One at a time, 15 crystals of space group Pn-3m that contain oxygen are calculated with r2SCAN in VASP 6.6.1 until one has a density of 9.826 g/cm³, within 0.200 g/cm³.

The candidates, with their known mean atomic mass:

```
candidate  mean atomic mass (u)
Li2O3                     12.38
Rb3LiO2                   49.22
Ag2O3                     52.75
Ag2O                      77.25
Li2O                       9.96
In2O                      81.88
Na3LiO2                   17.98
LiCu3O2                   38.26
Cu2O3                     35.02
LiAg3O2                   60.42
K3LiO2                    26.04
Cu2O                      47.70
Hg2O                     139.06
Na2O                      20.66
Y2O3                      45.16
```

For crystals of space group Pn-3m that contain oxygen, earlier results link a higher mean atomic mass with a higher density in most cases. That trend steers the choice of candidate.

Starting with Na3LiO2, the result is 2.370 g/cm³. Since the value is too low, Hg2O is chosen for its higher mean atomic mass of 139.06 u. Its result is 9.899 g/cm³. That result meets the target of 9.826 g/cm³, and the search stops after two runs.